I want the biaxial strain in the (001) plane at which LaCuSeO (P4/nmm) has a band gap of 1.612 eV, to within 0.009 eV. The runs are PBE calculations in VASP 6.6.1. My calculations are restricted to -2, -1, 0, +1 and +2 %, so the answer has to come from those runs.

Run 1, at 0 %, gives 1.520 eV. Too low. With a single run I cannot tell the direction, so I make a second run at +2 %, which gives 1.435 eV. Drawing a straight line through the last two results, I expect the target near -2.2 %. I run the closest setting, -2 %, and get 1.607 eV. Close enough to 1.612 eV. I stop the search after three runs.